### The volume per atom of Y3Ru (Pnma) as a function of biaxial strain in the (001) plane

At which biaxial strain in the (001) plane does the volume per atom of Y3Ru (Pnma) reach 25.08 Å³, within 0.04 Å³? We answered this with calculations using PBEsol in VASP. Calculations are available only at -3, -2, -1 and 0 %, so the answer is limited to these settings.

The search began at 0 %, where the value is 25.62 Å³. So far the result is too high. Because stretching a crystal usually gives it more volume, the search continued with −1 % and obtained 25.35 Å³. A linear estimate from the last two runs points to about −2.0 %. We used −2 %, as near to this as possible, and found 25.08 Å³. The result falls within the tolerance, so no further runs are needed. In total the search took three runs.